The aim is to find, among 8 crystals that contain mercury, a crystal with a transverse speed of sound of 2.0 km/s, allowing 0.1 km/s. Calculations with PET-OMAD-S in UPET 0.3.1 are done for one candidate after another. The mean nearest-neighbour distance of every candidate is already known from earlier calculations and is collected below.

```
candidate,mean nearest-neighbour distance (Å)
MgZnHgTe3 (Imm2),2.7212
Cd3HgS4 (P-4m2),2.5258
Cu2HgPbTe4 (I-42m),2.6333
Mg2CdHg3S6 (Cm),2.4841
HgS (P6_3mc),2.5424
BaHg (CsCl type),3.5469
CdHg2SeS2 (Cmc2_1),2.5482
MgZn3Hg2S6 (Cm),2.3750
```

Within crystals that contain mercury, earlier results link a larger mean nearest-neighbour distance to a lower transverse speed of sound in most cases, which offers a guide for the search.

The first candidate is MgZnHgTe3, and its transverse speed of sound comes out as 1.5 km/s.

As the value is too low, the next candidate should have a smaller mean nearest-neighbour distance. For MgZn3Hg2S6, with 2.3750 Å, the calculation gives 2.0 km/s.

Since this result falls within the tolerance, this is the crystal that was sought, found after two runs.